The search concerns 10 cadmium-doped crystals, and the goal is a maximum gap near the Fermi level of 0.83 eV, within 0.10 eV. With r2SCAN in the unnamed plane-wave code, the candidates are calculated one at a time.

The table that follows lists the distance to the site's neighbours of each candidate, taken from earlier calculations.

```
candidate    crystal structure                      defect  mean distance to neighbours (Å)
Zn3Hg2Se5                  R3m  Cd-doped, cell of 30 atoms                            2.651
GaInAs2                    R3m  Cd-doped, cell of 28 atoms                            2.640
GaAl3N4                     Pm  Cd-doped, cell of 32 atoms                            2.182
MgCu2GeTe4               I-42m  Cd-doped, cell of 32 atoms                            2.810
Al4Ga4As5P3                 Pm  Cd-doped, cell of 32 atoms                            2.554
YAlO3                     Pnma  Cd-doped, cell of 40 atoms                            2.141
Pt2Bi2O7                 Fd-3m  Cd-doped, cell of 44 atoms                            2.445
Mg2AlAgTe4               I-42m  Cd-doped, cell of 40 atoms                            2.815
InGaZnO4                   R3m  Cd-doped, cell of 49 atoms                            2.172
ZnGa2SiAs4               I-42m  Cd-doped, cell of 40 atoms                            2.584
```

For cadmium-doped crystals, earlier results link a larger distance to the site's neighbours to a smaller maximum gap near the Fermi level in most cases. The choice of the next candidate follows this rule. Calculated first, Cd-doped Al4Ga4As5P3 has a maximum gap near the Fermi level of 1.42 eV. Above the target as it is, this result calls for a crystal with a larger distance to the site's neighbours. The choice falls on Cd-doped GaInAs2, with 2.640 Å, which gives 0.24 eV. According to a straight line through the two most recent results, the target corresponds to a distance to the site's neighbours of about 2.597 Å. Of the crystals not yet calculated, Cd-doped ZnGa2SiAs4, with 2.584 Å, lies nearest, and it gives 1.23 eV. In this case the search yields no crystal that meets the requirement. According to the calculations and the rule that directed the choice of candidates, the distance to the site's neighbours sought lies between 2.584 Å and 2.640 Å. None of the untried crystals has a value there. The closest of the results, 1.23 eV, was obtained for Cd-doped ZnGa2SiAs4 in the course of three runs.